Runs with PET-OMat-S in UPET determine the biaxial strain in the (0001) plane at which GaInSbAs (R3m) has a volume per atom of 29.81 Å³, within 0.04 Å³. Runs are possible at 0, +0.5, +1 and +1.5 % only.

The initial setting is +1 %, and the result is 30.27 Å³. The current value is too high. It is known that stretching a crystal usually gives it more volume. This points the search to +0.5 %, and the run there gives 30.04 Å³. The last two runs, joined by a straight line, point to about 0.00 %. The search takes 0 %, the nearest available, and obtains 29.80 Å³. The value falls within the tolerance of the target, which ends the search.